The question here is at which pressure the Fermi velocity of Sn (I4_1/amd) reaches 13.23 ×10⁵ m/s, within 0.02 ×10⁵ m/s. Calculations with PBEsol+D3(BJ) in GPAW 26.7.0 are used to answer it. Structural relaxation was done in advance with PBEsol, and these calculations start from the relaxed structures. Only the settings 0, 1, 2 and 3 GPa can be used for the calculations.

The first run, at 3 GPa, gives 13.37 ×10⁵ m/s.

The starting setting sat at the edge of what is available, and the value it produced is too high. That leaves only settings on one side. Running 2 GPa next gives 13.24 ×10⁵ m/s.

This is within the tolerance, so the search ends here after two runs.